Calculations with PBEsol in Quantum ESPRESSO 7.5 were used to find the biaxial strain in the (100) plane giving TiVO4 (Cmmm) a mean nearest-neighbour distance of 1.895 Å, within 0.001 Å. The set of settings was fixed in advance at -2.4, -1.6, -0.8 and 0 %, so runs could be made at these values only.

The search began at 0 %, which gave 1.919 Å.

Because stretching a crystal usually moves its atoms apart and the value so far was too high, the setting -0.8 % was tried next. It gave 1.911 Å.

A linear estimate from the last two runs put the target at about -2.40 %. The run was made at -2.4 %, the nearest available, and gave 1.895 Å.

This was within the tolerance, and the search ended after three runs.